## Finding the thickness of a film with (100) faces that gives CrO2 (P4_2/mnm) the wanted mean nearest-neighbour distance

This entry searches for the thickness of a film with (100) faces at which the mean nearest-neighbour distance of CrO2 (P4_2/mnm) is 1.822 Å, allowing 0.002 Å. PBEsol calculations in Quantum ESPRESSO supply the values. The setup allows runs at 4.4, 6.6, 8.8 and 11 Å, with no settings in between or beyond these.

The first run, at 6.6 Å, gives 1.818 Å. This is below the target. To see how the value responds, I run at 11 Å as well and get 1.836 Å. The results at 6.6 Å and 11 Å bracket the target. A run at 8.8 Å, between the two, gives 1.822 Å. With this result inside the tolerance, the search is complete after three runs.